# Adjusting the biaxial strain in the (0001) plane to set the mean nearest-neighbour distance of Zn4CdSeS4 (R3m)

The target is a mean nearest-neighbour distance of 2.3683 Å for Zn4CdSeS4 (R3m), with a tolerance of 0.0007 Å. We vary the biaxial strain in the (0001) plane and calculate each setting with PET-MAD-S 1.6 in UPET. Keep in mind that calculations can be run only at -0.75, 0, +0.75 and +1.5 %, so the answer has to be one of these settings.

We start at 0 % and obtain 2.3634 Å. The result so far is too low, and stretching a crystal usually moves its atoms apart. On that basis the search continues with +0.75 %, which returns 2.3682 Å. With this result inside the tolerance, the search is complete. It took two runs in total.